For PdPtSi (Amm2), the formation energy is to be brought to -0.621 eV/atom, within 0.002 eV/atom, by varying the share of Pt replaced by Ni. Calculations with PBE in CP2K supply the values. Results can be obtained at 0, 33.3, 66.7 and 100 %, but not at intermediate settings.

The first run, at 66.7 %, gives -0.534 eV/atom. The value is above the target, but the direction of change is not yet known. At 33.3 %, a second run gives -0.620 eV/atom. The search ends here, after two runs. The result is within the tolerance.